A search was made for the pressure that brought the mean nearest-neighbour distance of CdZnS2 (P-4m2) to 2.363 Å, within 0.002 Å, using calculations with PBEsol in the unnamed code. No settings other than 0, 1.5, 3 and 4.5 GPa could be used for the runs.

The initial setting was 3 GPa, for which 2.349 Å was obtained.

The current value was too low, and because pressure usually brings the atoms closer together, the search turned to the side this implied. At 1.5 GPa the result was 2.364 Å. This value satisfied the tolerance set for the target, and the search finished after two runs in total.